## Screening crystals of space group Pm by shear modulus

Question: which of 11 crystals of space group Pm has a shear modulus of 44 GPa, within 4 GPa? We calculate the shear modulus one candidate at a time, using PET-OMAD-S+D3(BJ) in UPET 0.3.1.

Earlier calculations cover the volume per atom of each candidate. The values are collected in this table.

```
candidate      volume per atom (Å³)
BiSb3Te4Se2                   28.46
W2Mo2SeS7                     16.71
Si7GeC8                       10.35
ZnCd3TeSe2S                   26.25
Mg3Cd5S8                      23.20
Ta3SbO10                      13.67
Mo4Te2Se5S                    19.35
ZrSi7C8                       10.84
Hf5GeN8                       14.79
Al3Ga2In5As10                 24.65
AlInBiP                       27.23
```

For crystals of space group Pm, earlier results link volume per atom and shear modulus. As the volume per atom rises, the shear modulus usually falls. The choice follows that link.

Candidate 1 is Al3Ga2In5As10. It gives 29 GPa. The result is below the target. The next candidate should have a smaller volume per atom. We take Mg3Cd5S8, whose volume per atom is 23.20 Å³, and get 15 GPa. The rule of thumb fails for Mg3Cd5S8. Its result moved away from the target, so the volume per atom is not the whole story. Since the value is too low, we look for a smaller volume per atom. W2Mo2SeS7 has 16.71 Å³. It gives 51 GPa. The last two results suggest, by a straight line, a volume per atom of about 17.97 Å³. Among those left, Mo4Te2Se5S is nearest with 19.35 Å³. It yields 43 GPa. This is the crystal the search was after. It took four runs to find it.